Which biaxial strain in the (100) plane gives WMo (Cmmm) a density of 14.507 g/cm³, within 0.020 g/cm³? To find out, we calculate the density with PBEsol in VASP at several settings. We can carry out runs at 0, +0.8, +1.6 and +2.4 % and at no other settings.

At +0.8 %, the starting point, the result is 14.802 g/cm³. So far the value is too high. Physics gives a clear hint here: stretching a crystal usually lowers its density. Following that hint, we move to +2.4 % and obtain 14.507 g/cm³. That is close enough to the target of 14.507 g/cm³, so we stop.